**Setting strain along [110] under uniaxial stress so that ScAlIn2N4 (P4mm) has the wanted volume per atom**

PBE calculations in VASP are used to find the strain along [110] under uniaxial stress at which ScAlIn2N4 (P4mm) has a volume per atom of 11.745 Å³, to within 0.006 Å³. Runs are limited to 0, +0.8, +1.6 and +2.4 %.

First run at 0 %: 11.709 Å³. The value so far is too low. Since stretching a crystal usually gives it more volume, the next setting is +1.6 %, which gives 11.784 Å³. From a linear estimate, the target lies at about +0.77 %. Running the nearest setting, +0.8 %: 11.745 Å³. This meets the target within the tolerance, and no further runs are needed.

The full set of runs follows, in order of execution.

```json
[
  {"strain (%)": 0, "volume per atom (Å³)": 11.709},
  {"strain (%)": 1.6, "volume per atom (Å³)": 11.784},
  {"strain (%)": 0.8, "volume per atom (Å³)": 11.745}
]
```